The question was which of 15 crystals of four elements had an effective electron mass of 0.39 mₑ, within 0.04 mₑ. We calculated the effective electron mass one candidate at a time, with r2SCAN in VASP 6.6.1.

We started from earlier results. The table gives the band gap for each candidate.

```
candidate    structure  band gap (eV)
NaTl2RhF6        Fm-3m           2.36
Mg2CdWO6          Imm2           2.14
Ag6AsPO6            R3           1.69
Y3AlInN5           R3m           1.43
AlIn4As3P2         R3m           0.61
Rb2Cu2TeSe        P4mm           0.82
AlGa4InAs6        P3m1           0.54
MgCd2HgSe4          Cm           1.01
ZrTiSn2O6        Fm-3m           2.14
SiGe4SnC6           Cm           1.54
Cs2NbSbO6        Fm-3m           1.76
LaTaN2O           Fmmm           1.00
Ga6SbAsP4         C222           1.15
ZrHf2GeO8        P-42m           4.46
Ti4CoIr3Sb4      P-43m           1.13
```

For crystals of four elements, earlier data linked band gap and effective electron mass. A larger band gap mostly came with a larger effective electron mass. That guided which candidate we tried. The search began with MgCd2HgSe4, which gave 0.10 mₑ. Too low. The next candidate needed a larger band gap. Ag6AsPO6 had 1.69 eV and gave 0.77 mₑ. A straight line through the last two results put the target at a band gap of about 1.30 eV. Of the crystals left, Y3AlInN5 came nearest, with 1.43 eV. It gave 0.42 mₑ. This crystal met the target of 0.39 mₑ. The search ended.